**Finding a crystal with a chosen maximum zone-centre phonon frequency without LO shift among crystals that contain copper**

PBE calculations in GPAW, one candidate at a time, are used to find which of 13 crystals that contain copper has a maximum zone-centre phonon frequency without LO shift of 989.5 cm⁻¹ to within 20.0 cm⁻¹.

Each candidate's mean atomic mass is known in advance, as follows:

```
candidate         structure  mean atomic mass (u)
CuAuSn2               P-3m1                 124.5
KCuH3      cubic perovskite                  21.1
ScCuTe2                R-3m                  90.9
Al2CuRh              P4/mmm                  55.1
CeCuAgGe2             I-4m2                  91.4
Cu3Au            Cu3Au type                  96.9
ZnCu2                I4/mmm                  64.2
CuHg              CsCl type                 132.1
CuRhO2                 R-3m                  49.6
ScCu2                I4/mmm                  57.3
AlCuO2                 R-3m                  30.6
LiCuCl2                P3m1                  35.3
GaCuTeSe             P4/mmm                  85.0
```

For crystals that contain copper, earlier results link mean atomic mass and maximum zone-centre phonon frequency without LO shift: where the mean atomic mass is higher, the maximum zone-centre phonon frequency without LO shift is mostly lower. This sets the order of the search.

Starting with AlCuO2: 731.1 cm⁻¹. Too low. KCuH3, whose mean atomic mass is 21.1 u, is lower in mean atomic mass and gives 978.7 cm⁻¹. This crystal meets the target within the tolerance. The search stops here.